Calculations with PBEsol in GPAW are performed on one candidate at a time to find which of 12 crystals that contain tin has a minimum direct gap of 0.6 eV, within 0.1 eV. Earlier calculations provide the volume per atom for each candidate, as summarized below.

```json
[
  {"candidate": "Sn2SeS3", "structure": "R-3m", "volume per atom (Å³)": 23.858},
  {"candidate": "Na2ZnSnSe3S", "structure": "Cm", "volume per atom (Å³)": 24.768},
  {"candidate": "TiSn3Se2S6", "structure": "Cm", "volume per atom (Å³)": 23.051},
  {"candidate": "Li2ZnSnS4", "structure": "I-4", "volume per atom (Å³)": 21.120},
  {"candidate": "Ba3Ti2SnO9", "structure": "Cmm2", "volume per atom (Å³)": 13.214},
  {"candidate": "SiGeSnO6", "structure": "P2", "volume per atom (Å³)": 17.420},
  {"candidate": "SiSn", "structure": "P6_3/mmc", "volume per atom (Å³)": 26.761},
  {"candidate": "Ge2SnO6", "structure": "C2/c", "volume per atom (Å³)": 13.459},
  {"candidate": "CaSnO2", "structure": "R3m", "volume per atom (Å³)": 16.684},
  {"candidate": "HfSn3O8", "structure": "C2/m", "volume per atom (Å³)": 12.248},
  {"candidate": "ZrSn3Se2S6", "structure": "Cm", "volume per atom (Å³)": 23.889},
  {"candidate": "Hf2Sn2SeS7", "structure": "Cm", "volume per atom (Å³)": 23.140}
]
```

For crystals that contain tin, it is known from earlier results that the minimum direct gap is mostly smaller where the volume per atom is larger. This relation served as a guide in the search.

The search is begun with CaSnO2, giving 2.3 eV.

To lower the result, a crystal with a larger volume per atom is selected: Na2ZnSnSe3S (24.768 Å³). Its calculation yields 0.6 eV.

This crystal meets the target within the tolerance and is thus the one being looked for.